From a set of 14 crystals that contain sulfur, a crystal with a density of 5.144 g/cm³, within 0.200 g/cm³, is to be found. For this, PBEsol calculations in VASP are carried out on one candidate after another.

For all candidates, the mean atomic mass is available beforehand, as listed below.

| candidate | structure | mean atomic mass (u) |
|---|---|---|
| Mg4Te2SeS | P1 | 58 |
| Li3AlGa2S5O | Cm | 30 |
| Hg3TeS2 | P3m1 | 132 |
| Zn3BeSeS3 | P3m1 | 48 |
| Sn5Se4S | Immm | 94 |
| KLiS | P6_3/mmc | 26 |
| Cd3Pb2SeS4 | Imm2 | 96 |
| MgCr2S4 | spinel | 37 |
| Co2SO | P3m1 | 41 |
| Ti3NiS6 | R-3 | 39 |
| Cd3HgTe3S | P3m1 | 119 |
| Cd3SeS2 | P31m | 80 |
| Zn3Te2S | C222 | 81 |
| SnPb7Se4S4 | Cmmm | 126 |

Among crystals that contain sulfur, earlier results indicate that a higher mean atomic mass mostly goes with a higher density. The search uses this as a guide.

For Li3AlGa2S5O, the first candidate, the result is 3.356 g/cm³. To bring the result up, a candidate with a higher mean atomic mass is needed. The next calculation is for Mg4Te2SeS, with a mean atomic mass of 58 u, and gives 3.381 g/cm³. Because the result lies below the target, the choice falls on a crystal with a higher mean atomic mass, namely Cd3Pb2SeS4 (96 u). The calculated value is 5.484 g/cm³. From the last two results, a straight line gives a mean atomic mass of about 90 u as the estimate for the target. The candidate closest to it among those remaining is Sn5Se4S (94 u), for which the calculation gives 6.057 g/cm³. With Sn5Se4S, the search moved away from the target rather than toward it, in contradiction to the rule of thumb. Evidently more than the mean atomic mass is involved. The search is carried on from here. Since the value exceeds the target, the next candidate should have a lower mean atomic mass. The calculation for Cd3SeS2, whose mean atomic mass is 80 u, gives 5.131 g/cm³. This lies within the tolerance, and the crystal is accordingly the one being looked for.